## The shear modulus of crystals of two elements and the choice of a crystal

The search covers 12 crystals of two elements, with a shear modulus of 44.29 GPa, within 5.00 GPa, as the aim. One candidate at a time is calculated with PW91 in Quantum ESPRESSO.

For each candidate the volume per atom is known from earlier calculations and appears in the following table.

| candidate | structure | volume per atom (Å³) |
|---|---|---|
| AlAs | wurtzite | 23.49 |
| InP | wurtzite | 26.46 |
| LaIn3 | Cu3Au type | 27.58 |
| YS | rock salt | 21.14 |
| AlSb | wurtzite | 30.02 |
| YN | rock salt | 14.73 |
| YBi | rock salt | 31.67 |
| InN | rock salt | 12.96 |
| CoSi2 | fluorite | 12.86 |
| ZrN | rock salt | 12.12 |
| AuPt | CsCl type | 16.76 |
| HfN | rock salt | 11.71 |

Since earlier results for crystals of two elements mostly pair a larger volume per atom with a lower shear modulus, the search is steered accordingly.

The first candidate is LaIn3, with a shear modulus of 27.25 GPa.

Since the result is too low, InP is taken next, with its smaller volume per atom of 26.46 Å³. It gives 30.94 GPa.

This result is too low, so a crystal with a smaller volume per atom is taken next: AlAs, with a volume per atom of 23.49 Å³. It gives 39.04 GPa.

Drawn through the last two results, a straight line meets the target at a volume per atom of about 21.56 Å³. Nearest among those left is YS, at 21.14 Å³. It yields 43.08 GPa.

The crystal sought is thus found, its value meeting the target of 44.29 GPa within the tolerance.